Which of 9 crystals of three elements has a mean nearest-neighbour distance of 2.74 Å, within 0.03 Å? Each candidate is calculated in turn. The calculations use r2SCAN in VASP.

The table below gives the known mean atomic mass of each candidate.

```json
[
  {"candidate": "GaInAs2 (P-4m2)", "mean atomic mass (u)": 84},
  {"candidate": "TaNbO4 (P2_1/c)", "mean atomic mass (u)": 56},
  {"candidate": "NiPt3Si4 (Cm)", "mean atomic mass (u)": 95},
  {"candidate": "VCrB2 (P-1)", "mean atomic mass (u)": 31},
  {"candidate": "GdInO3 (P3m1)", "mean atomic mass (u)": 64},
  {"candidate": "SrPbTe2 (R-3m)", "mean atomic mass (u)": 138},
  {"candidate": "AlSiP (P3m1)", "mean atomic mass (u)": 29},
  {"candidate": "AlIn2Sb3 (C222)", "mean atomic mass (u)": 104},
  {"candidate": "SiPb3O8 (Immm)", "mean atomic mass (u)": 65}
]
```

Earlier results for crystals of three elements show a trend. Those with a higher mean atomic mass mostly have a larger mean nearest-neighbour distance. This guides the choice. The rule applies only to crystals of three elements. The search starts with VCrB2. The result is 1.97 Å. The result is too low. Next comes NiPt3Si4, with a higher mean atomic mass of 95 u. Its value is 2.36 Å. This lies below the target. The search moves to a higher mean atomic mass. The candidate is SrPbTe2 (138 u), and it gives 3.31 Å. The last two results define a straight line. It reaches the target at a mean atomic mass of roughly 112 u. AlIn2Sb3, at 104 u, is the nearest remaining crystal. It yields 2.74 Å. That is the crystal looked for. No further candidates are needed.